For WSeS (Pm), I'm looking for the share of S replaced by Te that gives a formation energy of -0.7778 eV/atom ± 0.0200 eV/atom, using r2SCAN+rVV10 in VASP. The runs are limited to the following settings: 0, 25, 50, 75 and 100 %.

First run at 100 %: -0.3185 eV/atom. The value from the first run is too high, and that run used the end setting of the range. So the only settings worth trying are on the opposite side. With 75 % the result is -0.4374 eV/atom.

Drawing a straight line through the last two results puts the target near 3 %. I ran the nearest setting, 0 %, and got -0.7853 eV/atom. This one is inside the tolerance, and the search ends with three runs.